**Finding the strain along [100] under uniaxial stress at which HfTi5N6 (C2/m) reaches a target volume per atom**

To find out at which strain along [100] under uniaxial stress the volume per atom of HfTi5N6 (C2/m) equals 9.234 Å³ to within 0.006 Å³, a series of GFN1-xTB calculations was run in tblite. Only the settings -1.6, -0.8, 0, +0.8 and +1.6 % were available for the runs.

The search begins at +0.8 %, where the result is 9.301 Å³.

It is known that stretching a crystal usually gives it more volume. As the current value was too high, this pointed towards -0.8 %, and that run returned 9.237 Å³.

This meets the target of 9.234 Å³ within the tolerance, which brought the search to an end.